We search 11 crystals that contain germanium for a minimum direct gap of 4.725 eV, allowing a deviation of 0.200 eV. The calculations, one candidate at a time, use LDA in CP2K 2026.2. The following table shows the mean nearest-neighbour distance for each candidate, as obtained in earlier calculations.

| candidate | structure | mean nearest-neighbour distance (Å) |
|---|---|---|
| Si3Ge5 | P3m1 | 2.372 |
| GeBi2Sb2Te7 | P-3m1 | 3.022 |
| Si5Ge7 | C2 | 2.388 |
| Al4GeO8 | C2/m | 1.781 |
| Ge2SnTe3 | P3m1 | 2.879 |
| Mg2Ge | antifluorite | 2.748 |
| Si7Ge | Pmm2 | 2.336 |
| CaGeH2O4 | I-42d | 1.422 |
| Ge2SiN4 | spinel | 1.839 |
| GeSnBi4Te8 | C2/m | 3.027 |
| SiGeO4 | Cmmm | 1.792 |

Among crystals that contain germanium, earlier results show that the minimum direct gap is mostly smaller when the mean nearest-neighbour distance is larger, which gives us a sensible order in which to test the candidates.

Our first choice is Si3Ge5. Its minimum direct gap is 0.475 eV. That falls short of the target, so we move to CaGeH2O4, which has a smaller mean nearest-neighbour distance of 1.422 Å. The calculation gives 4.652 eV. This matches the target of 4.725 eV, so the search stops after two runs.